Our aim is a band gap of 1.75 eV for AlGaCu2O4 (Imm2), within 0.01 eV. The setting to vary is the biaxial strain in the (001) plane, and each run is an r2SCAN calculation in VASP. Runs can be done at -1, -0.5, 0, +0.5 and +1 %, but not at any setting in between or beyond.

The search begins at 0 %, with a result of 1.80 eV.

The value is above the target, but one run alone cannot tell us which way to move. A second run at +0.5 % gives 1.75 eV. That meets the target: at +0.5 % the result is 1.75 eV, after two runs in total.